Which of the crystals that contain gallium has the wanted minimum direct gap

Goal: a minimum direct gap of 2.166 eV, to within 0.100 eV. The candidates are 10 crystals that contain gallium. HSE06@PBE calculations in GPAW 26.7.0 are run for one at a time. All structures come from an earlier relaxation with PBE. We already have the mean atomic mass for all candidates:

| candidate | mean atomic mass (u) |
|---|---|
| AlGa6InP8 (Pm) | 50 |
| Ga2InN3 (P-3m1) | 49 |
| GaBP2 (P3m1) | 36 |
| GaAl3N4 (Pm) | 26 |
| AlGa2BN4 (Cm) | 29 |
| Ga2SiO5 (Pnma) | 31 |
| LaGa2BiO6 (R32) | 58 |
| GaAuGeSe4 (I-4) | 94 |
| AlGa3InAs5 (Cm) | 73 |
| GaAlN2 (P-4m2) | 31 |

For crystals that contain gallium, earlier results help. When the mean atomic mass is higher, the minimum direct gap is mostly smaller. The choice follows this trend.

The search begins with AlGa3InAs5. It gives 0.805 eV.

Below target, so the search turns to a lower mean atomic mass. AlGa6InP8 has 50 u and gives 2.114 eV.

The result matches 2.166 eV within the tolerance. The search among the crystals stops here.